### Finding the pressure that gives Pt3Sn (Cu3Au type) its target Fermi velocity

Goal: find the pressure at which the Fermi velocity of Pt3Sn (Cu3Au type) reaches 3.28 ×10⁵ m/s, within 0.01 ×10⁵ m/s. We run r2SCAN calculations in GPAW. We can run the calculations only at 0, 2, 4 and 6 GPa.

First run at 0 GPa: 3.21 ×10⁵ m/s.

The first run sits at an end of the available settings and comes out too low. That leaves settings on one side only. Next is 2 GPa, which gives 3.25 ×10⁵ m/s.

A straight line through the last two runs reaches the target at about 3.5 GPa. The nearest available setting is 4 GPa, and it gives 3.28 ×10⁵ m/s.

The value is close enough to 3.28 ×10⁵ m/s, so the search closes after three runs.